### A screen of crystals of space group Cc by band gap

The question here is which of 10 crystals of space group Cc reaches a band gap of 0.5 eV, within 0.1 eV. Candidates are calculated one after the other with PBEsol, using the unnamed plane-wave code.

Previous calculations provide the formation energy of each candidate. They are summarised in the table below.

```
candidate  formation energy (eV/atom)
In3AsP2                        -0.203
Ca2MgSe3                       -1.541
MgZnSeS                        -1.019
ZnSnAsP                        -0.168
GaIn2AsP2                      -0.250
AgHgAsS3                       -0.162
HfSiN2O                        -1.881
AlGaTeS2                       -0.718
NaH3SO5                        -1.456
TiGeN2O                        -1.213
```

Among crystals of space group Cc, earlier results suggest that the band gap mostly falls as the formation energy rises. The search uses this to choose the next candidate.

The search begins with In3AsP2, which gives 0.2 eV. To bring the result up, the search picks a crystal with a lower formation energy: AlGaTeS2 (-0.718 eV/atom). It gives 1.9 eV. A linear estimate from the last two results places the target near a formation energy of -0.294 eV/atom. The closest remaining candidate is GaIn2AsP2, at -0.250 eV/atom. It gives 0.5 eV. This is the crystal that was looked for, found after three runs.